We searched 10 films with (10-10) faces for one with an electron affinity of 4.077 eV (within 0.080 eV). Candidates were calculated one after another with HSE06@PBE in GPAW. All calculations started from structures that had been relaxed with PBE.

Earlier calculations had given the band gap for every candidate, as shown in the following table.

| candidate | crystal structure | film | band gap (eV) |
|---|---|---|---|
| ZnO(10-10) | wurtzite | 11.4 Å | 2.5 |
| AlAs(10-10) | wurtzite | 3.5 Å | 3.1 |
| SiC(10-10) | wurtzite | 8.0 Å, H-capped | 4.0 |
| SiGe(10-10) | R-3m | 3.4 Å, H-capped | 3.1 |
| Mg2Zn3SnSe3S3(10-10) | P31m | 6.0 Å | 1.9 |
| Zn4S3O(10-10) | – | 13 Å, O at the surface | 2.7 |
| AlIn5N6(10-10) | P31m | 5.3 Å | 1.2 |
| AlAuO2(10-10) | P6_3/mmc | 5.1 Å | 1.3 |
| SiGe3(10-10) | P6_3mc | 7.0 Å, H-capped | 1.7 |
| In2SbAs(10-10) | – | 8 Å, Sb at the surface | 0.7 |

The choice followed earlier results for films with (10-10) faces, in which a larger band gap was mostly accompanied by a smaller electron affinity.

1. The first candidate was Mg2Zn3SnSe3S3(10-10), and its electron affinity came out as 3.409 eV.
2. This was too low, so a crystal with a smaller band gap came next: AlIn5N6(10-10), whose band gap is 1.2 eV. It gave 4.646 eV.
3. Since the result was too high, we chose SiGe3(10-10), with a larger band gap (1.7 eV). Its result was 3.282 eV.
4. The last two results, on a straight line, pointed to a band gap of about 1.4 eV. Among those left, AlAuO2(10-10) (1.3 eV) was nearest. Its result was 4.025 eV.

That matched the target of 4.077 eV, and no further crystals were checked.